At which biaxial strain in the (001) plane does CuAg5Sn2 (Pm) reach a volume per atom of 19.1 Å³, within 0.1 Å³? This is determined by calculations with PET-OMat-S in UPET 0.3.1. The permitted settings are 0, +1, +2 and +3 %. No other values can be requested.

A first calculation at +1 % gives 18.8 Å³. +3 % is chosen next. The value so far is too low, and stretching a crystal usually gives it more volume. The run with +3 % gives 19.1 Å³. The result matches 19.1 Å³ within the tolerance. The search ends after two runs.